The surface energy of ZnSiN2 (P3m1) is to be brought to 0.987 J/m², within 0.005 J/m², by adjusting the thickness of a film with (11-20) faces. All runs use PBE in GPAW 26.7.0. Only the settings 4.6, 6.1, 7.7 and 9.2 Å are accessible to the calculations.

The search begins at 9.2 Å, which gives 0.903 J/m². An extreme setting was used for the first run, and the resulting value fell short of the target. The remaining settings all lie on one side of it. Of these, 6.1 Å came next and gave 0.984 J/m². The target is thereby reached within the tolerance, which ends the search after a total of two runs.